Finding the biaxial strain in the (001) plane that gives Ga5InP6 (Cm) a target band gap

I wanted to find the biaxial strain in the (001) plane at which Ga5InP6 (Cm) has a band gap of 0.94 eV, give or take 0.02 eV, and used PBE+rVV10L in VASP 6.6.1 to get there. The crystal structures come from a prior PBE relaxation. Runs are only possible at -1.5, 0, +1.5 and +3 %, so I'll stick to those.

First I tried +3 %. That gives 0.72 eV.

A run at one limit of the range gave a value that is too low. The search can only move inward from there. Next comes +1.5 %, with a result of 0.93 eV. That meets the target within the tolerance, after two runs.